At which biaxial strain in the (11-20) plane does the volume per atom of Li3Al2 (R-3m) come to 16.33 Å³, to within 0.07 Å³? Calculations with PBE in VASP 6.6.1 are used to find out. Runs are limited to 0, +1.2, +2.4 and +3.6 %.

Run 1 at +3.6 % gives 17.21 Å³. The current result is too high. Since stretching a crystal usually gives it more volume, the next run uses +2.4 %, on the side this indicates. It gives 16.84 Å³. A straight line through the last two runs reaches the target at about +0.7 %. The nearest available setting is +1.2 %, which gives 16.48 Å³. The result moved toward the target without reaching it, so the setting is taken further to 0 %, giving 16.12 Å³. Of the available settings, 0 % and +1.2 % are neighbours whose results lie on either side of the target of 16.33 Å³, both outside the tolerance. +1.2 % gives the closest value, 16.48 Å³. The target would be reached at about +0.7 % on a straight line between the two results.